The pressure at which SrHfTi2O6 (P4/mmm) reaches a target density

At which pressure does the density of SrHfTi2O6 (P4/mmm) come to 6.78 g/cm³, within 0.01 g/cm³? We determine this with PBEsol in Quantum ESPRESSO. Only the settings 0, 2, 4 and 6 GPa are open to calculation.

At 0 GPa, the first run yields 6.71 g/cm³. The current result is too low. It is known that pressure raises the density. The search accordingly steps to 4 GPa, where the value becomes 6.84 g/cm³.

The last two runs, joined by a straight line, point to about 2.2 GPa. At 2 GPa, the nearest available setting, the result is 6.78 g/cm³. This lies within the tolerance of the target, so the search ends.